Matching a wanted minimum direct gap across crystals of space group P3m1 that contain carbon

Sought among 8 crystals of space group P3m1 that contain carbon: a minimum direct gap of 3.81 eV, within 0.09 eV. Candidates are calculated one at a time with G0W0@PBEsol in VASP 6.6.1. The structures used had been relaxed with PBEsol. The candidates with their known mean atomic mass:

\begin{tabular}{lr}
\hline
candidate & mean atomic mass (u) \\
\hline
Si3GeC4 & 25.6 \\
Si5SnC6 & 27.6 \\
Si4SnC5 & 29.1 \\
SnC & 65.4 \\
CdSiCS & 46.1 \\
HfSi5C6 & 32.6 \\
SiC & 20.0 \\
Si5GeC6 & 23.8 \\
\hline
\end{tabular}

In earlier results for crystals of space group P3m1 that contain carbon, mean atomic masses and minimum direct gaps mostly move in opposite directions: a higher mean atomic mass usually means a smaller minimum direct gap. This guides the choice. Candidate 1 is Si5SnC6, with a minimum direct gap of 3.20 eV. Since the target is undershot, the next candidate is SiC, whose mean atomic mass is lower at 20.0 u, and it returns 3.81 eV. This crystal is the one looked for, and the search ends here.